Which biaxial strain in the (010) plane brings the volume per atom of Ti2W2Si3Ge (Pmm2) to 15.312 Å³, within 0.040 Å³? Calculations with PET-OMat-S in UPET can answer this. Calculations can only be run at the following settings: -2, -1, 0, +1 and +2 %.

At 0 %, the calculation gives 14.974 Å³. Because stretching a crystal usually gives it more volume, and the current value is too low, the appropriate next step is +1 %. The run there gives 15.154 Å³.

A straight line through the last two runs reaches the target at about +1.9 %. The nearest available setting is +2 %, which gave 15.309 Å³. This meets the target within the tolerance. The search is complete after three runs.